Which of 13 crystals that contain hafnium attains a Fermi velocity of 6.140 ×10⁵ m/s, within a tolerance of 0.200 ×10⁵ m/s? Candidates are calculated in turn, at the PBE level in Quantum ESPRESSO. The geometries used here are those obtained from an earlier relaxation with PBEsol. The candidates, together with their mean atomic mass, already known, are set out below.

| candidate | structure | mean atomic mass (u) |
|---|---|---|
| HfNbNi2 | P4/mmm | 97.2 |
| HfTiCN | P4/mmm | 63.1 |
| HfTiCN | R3m | 63.1 |
| HfTaZnRe | F-43m | 152.8 |
| HfVNi2 | P4/mmm | 86.7 |
| HfN | wurtzite | 96.2 |
| HfTiN2 | P4/mmm | 63.6 |
| HfTaC2 | R-3m | 95.9 |
| ZrHf | WC type | 134.9 |
| HfTaNi2 | P4/mmm | 119.2 |
| HfTaC | R3m | 123.8 |
| ZrHf | R-3m | 134.9 |
| HfCrN2 | P4/mmm | 64.6 |

Which candidate to try is decided with reference to crystals that contain hafnium, for which earlier work shows that a higher mean atomic mass is mostly accompanied by a lower Fermi velocity.

Starting with HfTaNi2, one obtains a Fermi velocity of 3.535 ×10⁵ m/s. As the result falls short of the target, the next candidate should have a lower mean atomic mass. HfCrN2, with 64.6 u, yields 6.089 ×10⁵ m/s. The target of 6.140 ×10⁵ m/s is matched to within the tolerance, and the search among the crystals stops here.